**Screening crystals of space group P4/nmm for a target minimum direct gap**

Out of 10 crystals of space group P4/nmm, I wanted one whose minimum direct gap came to 5.54 eV within 0.10 eV. I ran PBE+D3(BJ) calculations in GPAW 26.7.0, one candidate after another.

Values of formation energy for all candidates were available from earlier calculations, as follows:

\begin{tabular}{lr}
\hline
candidate & formation energy (eV/atom) \\
\hline
LiBeP & -0.628 \\
CaCdF4 & -2.812 \\
CaSnF4 & -3.024 \\
SrCaF4 & -3.635 \\
PIF4 & -1.839 \\
BaAuTeF & -1.892 \\
CdSnO2 & -1.036 \\
BaPbF4 & -3.091 \\
CaGeF4 & -2.942 \\
ZnSe & -0.493 \\
\hline
\end{tabular}

Among crystals of space group P4/nmm, earlier results showed formation energy and minimum direct gap mostly moving in opposite directions: a higher formation energy usually meant a smaller minimum direct gap. This guided the choice. My first pick was CaCdF4, with a result of 2.85 eV. Too low, so I moved to a lower formation energy and tried SrCaF4, whose formation energy is −3.635 eV/atom. The result was 5.52 eV. The result was within the tolerance, so the search among the crystals ended here after two runs.